The effective electron mass across crystals of space group Pm and how to locate a target value

Using the unnamed code with LDA, we calculate the effective electron mass of one candidate at a time until one of the 8 crystals of space group Pm comes within 0.02 mₑ of 0.65 mₑ.

The following table gives the band gap for each candidate, as obtained in earlier calculations.

| candidate | band gap (eV) |
|---|---|
| Zn3BeCd4Te8 | 0.9 |
| Zn3BeCd4Se8 | 0.8 |
| Zn3BeCd4S8 | 1.5 |
| Hg4ICl7 | 0.6 |
| Ba4I5Cl3 | 3.3 |
| Ba4I7Cl | 2.9 |
| HfSi2GeSn2N8 | 1.6 |
| Pb4ICl7 | 2.9 |

The search is guided by a trend seen in earlier results for crystals of space group Pm, where a larger band gap mostly goes with a larger effective electron mass.

The first candidate is HfSi2GeSn2N8, and its effective electron mass comes out as 0.32 mₑ. That is too low, so we turn to a crystal with a larger band gap: Ba4I5Cl3, with 3.3 eV. It gives 0.64 mₑ. That is within the tolerance, so this crystal is the one we wanted.